## Targeting a prescribed volume per atom of AlF3 (ReO3 type) via the biaxial strain in the (001) plane

For AlF3 (ReO3 type), the biaxial strain in the (001) plane required for a volume per atom of 11.676 Å³ within 0.040 Å³ is located by successive vdW-DF-cx runs in SIESTA 5.4.2. Calculations are available only at the following settings: -3, -2, -1 and 0 %.

The first setting, 0 %, yields 12.008 Å³.

The current value is too high. Since stretching a crystal usually gives it more volume, the next run uses -1 % and gives 11.794 Å³.

The linear estimate is -1.6 %. The nearest setting, -2 %, is calculated next and gives 11.582 Å³.

No setting meets the tolerance. The target of 11.676 Å³ lies between the results for -2 % and -1 %, which are neighbouring settings, but neither result is close enough. The closest is -2 %, at 11.582 Å³. Linear interpolation between the two places the target at about -1.6 %.